We looked for a crystal with an electron affinity of 3.809 eV, within 0.100 eV, among 10 films with (101) faces. Each candidate was calculated in turn with PBEsol in VASP. The table below lists the band gap of the candidates, taken from earlier calculations.

| candidate | crystal structure | film | band gap (eV) |
|---|---|---|---|
| LaZnPO(101) | P4/nmm | 10.9 Å | 0.964 |
| Li4WO4(101) | I4/m | 5.8 Å | 1.374 |
| LaSbTe(101) | P4/nmm | 7.9 Å | 0.245 |
| SnF2(101) | P4_12_12 | 8.6 Å | 3.392 |
| Ba3Lu2O6(101) | I4/mmm | 4.2 Å | 2.588 |
| Hf3S2O4(101) | – | 9 Å, S at the surface | 2.301 |
| RbInTe2(101) | – | 8 Å, Rb at the surface | 1.350 |
| BiSbTeO2(101) | – | 8 Å, Sb at the surface | 0.950 |
| NaInTe2(101) | I4/mcm | 5.4 Å | 1.216 |
| BaZn2As2(101) | – | 8 Å, As at the surface | 0.605 |

Among films with (101) faces, a larger band gap had mostly gone with a smaller electron affinity in earlier results. The choice of candidates followed this trend.

The search began with LaZnPO(101), which gave 1.898 eV. This was too low, so a crystal with a smaller band gap was taken next: LaSbTe(101), whose band gap was 0.245 eV. It gave 4.718 eV. A straight line through the last two results put the target at a band gap of about 0.477 eV. Of the candidates left, BaZn2As2(101) came nearest, at 0.605 eV, and it gave 3.873 eV. This crystal matched the target, and the search was complete after three runs.